## Finding the biaxial strain in the (110) plane that gives NaLaTa2O6 (P4/mmm) a chosen in-plane stress

At which biaxial strain in the (110) plane does the in-plane stress of NaLaTa2O6 (P4/mmm) reach -3.5 GPa, to within 0.6 GPa? Calculations with PBEsol in VASP answer this. Calculations are limited to -2, -1, +1 and +2 %.

Starting at -2 %, the value comes out at -7.1 GPa.

-1 % is tried next because the value so far is too low and more stretching needs more tensile stress. The result is -3.4 GPa. This lies close enough to the target of -3.5 GPa, and the search stops after two runs.